The question is which of 12 crystals of space group I-4 has a volume per atom of 22.50 Å³, within 0.50 Å³. I calculate the volume per atom for one candidate at a time with MACE-MPA-0 in MACE 0.3.16.

For every candidate I already have the mean atomic mass:

| candidate | mean atomic mass (u) |
|---|---|
| LiAgB2S4 | 33 |
| SrCaHfTiO6 | 45 |
| LiAgB2Se4 | 57 |
| BaSrHfTiO6 | 55 |
| SiGeSn2O8 | 39 |
| ZnCu2GeSe4 | 73 |
| HfSi4GeN8 | 34 |
| LiAgB2O4 | 25 |
| Ni3P | 52 |
| ZrHfTiNbO8 | 45 |
| AlGa4As5 | 68 |
| SrCaHfNbO6 | 50 |

Among crystals of space group I-4, a higher mean atomic mass has mostly gone with a larger volume per atom in earlier results. I let this guide my choice. For the first candidate, Ni3P, the result is 10.97 Å³. The value is below the target. I move to ZnCu2GeSe4, whose mean atomic mass is higher (73 u), and obtain 22.62 Å³. That matches the target of 22.50 Å³ within the tolerance, and I stop after two runs.